### Finding the biaxial strain in the (0001) plane for a target mean nearest-neighbour distance in PdPtSi (P-62m)

At which biaxial strain in the (0001) plane does the mean nearest-neighbour distance of PdPtSi (P-62m) reach 2.4342 Å, within 0.0010 Å? We answer this with PBE calculations in the unnamed plane-wave code. The calculations can be run at -1.5, -1, -0.5 and 0 % and at no other settings.

We start at 0 % and obtain 2.4578 Å. The current result is too high, and stretching a crystal usually moves its atoms apart. The search therefore moves to −0.5 % and obtains 2.4501 Å.

A linear estimate from the last two points puts the target near −1.53 %. We run at −1.5 %, the closest setting, and get 2.4340 Å. The result lies within the tolerance, and the search ends after three runs.